### Locating a desired defect formation energy among indium vacancies in crystals that contain sulfur

Using PBE in VASP 6.6.1, the defect formation energy was computed candidate by candidate to find, among 8 indium vacancies in crystals that contain sulfur, one at 2.052 eV within 0.100 eV.

For each candidate, the outward shift of the neighbours had been obtained in earlier calculations. These values are shown below.

| candidate | crystal structure | defect | mean outward shift of neighbours (Å) |
|---|---|---|---|
| In2CuAgS4 | I-4 | In vacancy (site 1 of 2), cell of 31 atoms | −0.1 |
| In2CdS4 | spinel | In vacancy, cell of 27 atoms | 0.4 |
| GaInCu2S4 | I-4 | In vacancy, cell of 31 atoms | −0.1 |
| InPS4 | I-4 | In vacancy, cell of 29 atoms | 0.4 |
| GaInAg2S4 | I-4 | In vacancy, cell of 31 atoms | −0.1 |
| In4TeSeS2 | – | In vacancy (next to 1 In, 1 S and 2 Te), sheet, cell of 31 atoms | −0.5 |
| In2Ni3S2 | R-3m | In vacancy (8-fold site), cell of 27 atoms | 0.0 |
| AlInS3 | R-3 | In vacancy, cell of 29 atoms | 0.0 |

The selection relied on a trend observed earlier for indium vacancies in crystals that contain sulfur: where the outward shift of the neighbours was larger, the defect formation energy was mostly higher as well.

1. First, 4.753 eV was obtained for the In vacancy in AlInS3.
2. To lower the result, we selected the In vacancy in In4TeSeS2, whose outward shift of the neighbours of −0.5 Å was smaller, and obtained 2.092 eV.

This crystal was accordingly the one sought, and no further candidates were examined after two runs.